**Setting the biaxial strain in the (0001) plane to match a wanted density for Si13Ge (R3m)**

This search looks for the biaxial strain in the (0001) plane that brings the density of Si13Ge (R3m) to 2.478 g/cm³ within 0.007 g/cm³, using LAMMPS 22 Jul 2025 with Tersoff. The set of settings that can be run is fixed to 0, +1.2, +2.4 and +3.6 %.

At 0 %, the first calculation comes out at 2.570 g/cm³.

The current result is too high. It is known that stretching a crystal usually lowers its density, so the search continues with +2.4 %. This gives 2.480 g/cm³. Since the value is within the tolerance, the workflow stops at this point.